The task is to find the share of As replaced by N at which the lattice parameter c of AlGa2In3As6 (P3m1) reaches 39.46 Å, within 0.40 Å. We answer it with PBEsol calculations in the unnamed plane-wave code. Here the available settings are 0, 25, 50, 83.3 and 100 %, and results exist for no others.

At 83.3 %, the first run gives a value of 34.90 Å. The result falls short of the target, and one run cannot tell us which way to go. A second run at 25 % gives 39.32 Å. With this result inside the tolerance, the search is finished.